For TiNb3N4 (Imm2), we search for the share of N replaced by C that brings the lattice parameter c to 5.1490 Å, accepting any result within 0.0020 Å. All runs use PBE in the unnamed code. Runs are available at 0, 5, 12.5 and 25 % and at no other settings.

At 0 %, the starting point, the calculation yields 5.1053 Å. With the starting setting at the edge of what is available and its result below the target, the search can only proceed in one direction. It moves to 5 %, where the calculation returns 5.1135 Å. At 25 %, the available setting closest to the linear estimate of 26.6 % from the last two runs, the result is 5.1498 Å. This is within the tolerance, so the search is complete.